Question: at which share of Cd replaced by Mg does the density of Cd3Se2S (Cmc2_1) reach 3.7 g/cm³, within 0.1 g/cm³? Calculations with MACE-MPA-0 in MACE 0.3.16 are used to find out. Runs can be done only at 0, 33.3, 66.7, 83.3 and 100 %.

The first setting tried is 100 %, which gives 2.8 g/cm³. Too low on the first run, which already used an extreme setting. The remaining choices all lie on one side. Trying 66.7 %: 3.6 g/cm³. That is within the tolerance of the target, so the search stops here.